Finding a crystal with a given lattice parameter a among crystals with the zinc-blende structure

This study searches among 8 crystals with the zinc-blende structure for one with a lattice parameter a of 5.48 Å, to within 0.04 Å, calculating candidates one by one with vdW-DF-C09 in SIESTA. The table below gives the known mean atomic mass of every candidate.

| candidate | mean atomic mass (u) |
|---|---|
| ZnSe | 72 |
| GeS | 52 |
| CdTe | 120 |
| CdSe | 96 |
| ZnTe | 96 |
| GaBi | 139 |
| InN | 64 |
| HgSe | 140 |

In earlier results for crystals with the zinc-blende structure, candidates with a higher mean atomic mass have mostly had a larger lattice parameter a. This is used here to narrow the choice.

1. Starting with CdSe, we obtain 6.13 Å.
2. The result lies above the target, so the next choice is InN, with a lower mean atomic mass of 64 u. This gives 5.03 Å.
3. A straight line through the last two results puts the target at a mean atomic mass of about 77 u. Of the crystals left, ZnSe comes nearest (72 u), and it gives 5.64 Å.

The search for a crystal with a target of 5.48 Å stops here without a result. Judging from the computed values and the guiding rule, such a crystal would need a mean atomic mass between 64 u and 72 u, and no candidate left to try lies in that interval. The nearest value came from ZnSe, which reached 5.64 Å.